The aim is to find the biaxial strain in the (001) plane at which Mn3Ni3Sn2 (Amm2) has a net spin moment per atom of 0.910 μB to within 0.007 μB. Each run is a PBEsol calculation in GPAW. No settings other than -2.4, -1.2, 0, +1.2 and +2.4 % can be run.

A first calculation at 0 % returns 0.861 μB.

The value is too low, but a single point gives no direction. At +1.2 % the result is 0.907 μB.

The tolerance is met, and the search concludes.